The question was which of 11 crystals that contain selenium has a minimum direct gap of 1.28 eV, within 0.09 eV. The minimum direct gap was calculated with HSE06 in the unnamed plane-wave code, for one candidate at a time.

Listed below is the formation energy of each candidate, taken from earlier calculations.

```
candidate      structure  formation energy (eV/atom)
Zn2SeS             P-4m2                      −0.915
KInSe2              R-3m                      −0.967
Li2ZnSiSe2S2          C2                      −1.038
Al3CuP2Se2         P-4m2                      −0.767
SrAgBiSe3         P2_1/m                      −0.938
In4GeSb2Se         I-42m                      −0.244
Zn3Hg2SeS4         I-4m2                      −0.669
AlGaCu2Te2Se2         C2                      −0.573
HgPb2SeS2          P-3m1                      −0.380
Mg2CdSeS2         Cmc2_1                      −1.282
PbSeS             P4/mbm                      −0.333
```

Earlier results for crystals that contain selenium show that those with a higher formation energy mostly have a smaller minimum direct gap, and this was used to guide the choice of candidates.

1. The first candidate taken was SrAgBiSe3, and its minimum direct gap came out as 1.55 eV.
2. Too high a result was obtained, and the next candidate, Al3CuP2Se2, was picked for its higher formation energy of −0.767 eV/atom. Its result is 1.93 eV.
3. For Al3CuP2Se2, the result went the wrong way, which shows that the formation energy does not decide everything. The search was continued from there. To bring the result down, Zn3Hg2SeS4 was taken next, as its formation energy of −0.669 eV/atom is higher. It gave 1.25 eV.

This agrees with the target of 1.28 eV within the tolerance, and the search was concluded with this crystal. In total, three runs were made.